Search among films that contain gallium for a target ionisation energy

We set out to find which of 11 films that contain gallium has an ionisation energy of 6.54 eV, within 0.09 eV, calculating the ionisation energy with PBEsol in the unnamed plane-wave code for one candidate at a time.

Previous calculations provide the band gap for all candidates, which are summarised in the table that follows.

<table>
<tr><th>candidate</th><th>crystal structure</th><th>film</th><th>band gap (eV)</th></tr>
<tr><td>AlGa2N3(100)</td><td>Imm2</td><td>7.9 Å</td><td>1.786</td></tr>
<tr><td>GaInO3(100)</td><td>C2/m</td><td>6.4 Å</td><td>1.969</td></tr>
<tr><td>AlGaSbP(11-20)</td><td>R3m</td><td>4.2 Å</td><td>1.627</td></tr>
<tr><td>MgGa2SiN4(100)</td><td>I-42m</td><td>11.4 Å</td><td>0.187</td></tr>
<tr><td>AlGaO3(010)</td><td>Cc</td><td>8.4 Å</td><td>3.077</td></tr>
<tr><td>GaIn3P4(010)</td><td>Cm</td><td>8.2 Å</td><td>1.251</td></tr>
<tr><td>GaAgBrN(11-20)</td><td>R3m</td><td>8.3 Å</td><td>0.765</td></tr>
<tr><td>GaP(110)</td><td>zinc blende</td><td>9.6 Å</td><td>0.858</td></tr>
<tr><td>RbGaSbH(11-20)</td><td>P3m1</td><td>10.9 Å</td><td>1.436</td></tr>
<tr><td>Ga3In2Sb5(11-20)</td><td>R3m</td><td>8.9 Å</td><td>0.597</td></tr>
<tr><td>YGaO3(001)</td><td>C2/m</td><td>12.0 Å</td><td>1.849</td></tr>
</table>

Among films that contain gallium, a larger band gap has generally gone together with a higher ionisation energy in earlier results, so the search was steered accordingly.

The search opened with AlGaSbP(11-20), which gave 5.42 eV. This is too low, so we turned next to a crystal with a larger band gap, namely AlGaO3(010), whose band gap is 3.077 eV. It gave 7.17 eV. The result was too high. We therefore chose a candidate with a smaller band gap, GaInO3(100) with 1.969 eV, and obtained 6.82 eV. That was higher than wanted, so the search continued with AlGa2N3(100), which has a smaller band gap at 1.786 eV. Its result was 5.70 eV. A straight line through the last two results puts the target at a band gap of about 1.923 eV. Of the remaining candidates, YGaO3(001) comes nearest with 1.849 eV, and it gave 6.58 eV. The search therefore stopped with this crystal as the one being looked for.